Goal: find the strain along [100] under uniaxial stress that gives Ga5Sb4As (Imm2) a volume per atom of 28.57 Å³, to within 0.02 Å³. Each run is a MACE-MPA-0 calculation in MACE 0.3.16. Calculations exist for -1.5, -0.75, 0, +0.75 and +1.5 % and for no other settings.

A first calculation at -1.5 % returns 28.36 Å³. The current value is too low, and stretching a crystal usually gives it more volume. We therefore try -0.75 % and get 28.46 Å³. A linear estimate from the last two runs points to about +0.07 %. We run the nearest setting, 0 %, and get 28.57 Å³. That is close enough to 28.57 Å³. The search stops after three runs.